### Picking a crystal from the crystals that contain selenium by its mean nearest-neighbour distance

I am searching 13 crystals that contain selenium for a mean nearest-neighbour distance of 2.902 Å, within 0.020 Å, calculating one candidate at a time with vdW-DF-C09 in SIESTA.

Known beforehand for all candidates: the mean atomic mass, as follows.

| candidate | structure | mean atomic mass (u) |
|---|---|---|
| SnPb4TeSe4 | R3m | 139.10 |
| ZnAg2GeTe2Se2 | P1 | 95.86 |
| GaHgSe2 | R-3m | 107.06 |
| Pt4Te2Se3S3 | Pm | 114.05 |
| Ga2Se3 | P-3m1 | 75.27 |
| GaSe | rock salt | 74.35 |
| Ga2SeS | P-6m2 | 62.62 |
| In2Se3 | R-3m | 93.31 |
| PtWSe4 | P3m1 | 115.80 |
| AlGaSe5 | I-4 | 70.22 |
| BiSe | wurtzite | 143.98 |
| InSb3Te5Se | Pm | 119.71 |
| Sc2Se3 | R-3m | 65.37 |

Among crystals that contain selenium, a higher mean atomic mass has mostly gone with a larger mean nearest-neighbour distance in earlier results, so I let that guide the choice. The first candidate is GaSe, and its mean nearest-neighbour distance comes out as 2.752 Å. Below target. Next candidate: In2Se3, mean atomic mass 93.31 u, which is higher. It gives 2.733 Å. The rule of thumb fails for In2Se3: the result moved away from the target. There is more to it than the mean atomic mass. To bring the value up I chose PtWSe4, whose mean atomic mass of 115.80 u is higher. Its result is 2.543 Å. Against the rule of thumb, PtWSe4 took the result further from the target, which shows the mean atomic mass is not all that matters. To bring the value up I chose BiSe, whose mean atomic mass of 143.98 u is higher. Its result is 2.913 Å. That matches 2.902 Å within tolerance, so I have my crystal.